Aim: find the biaxial strain in the (001) plane at which InSnTe2 (P4/mmm) has a volume per atom of 31.849 Å³, within 0.040 Å³. Calculations with r2SCAN in VASP. Available settings for the runs: -1, -0.5, 0, +0.5 and +1 %. No other values can be run.

At 0 % the first run gives 31.324 Å³. Value too low at this point. Because stretching a crystal usually gives it more volume, the correction points toward +1 %. Run at +1 %: 31.838 Å³. The target was 31.849 Å³, and this result is within tolerance. Done.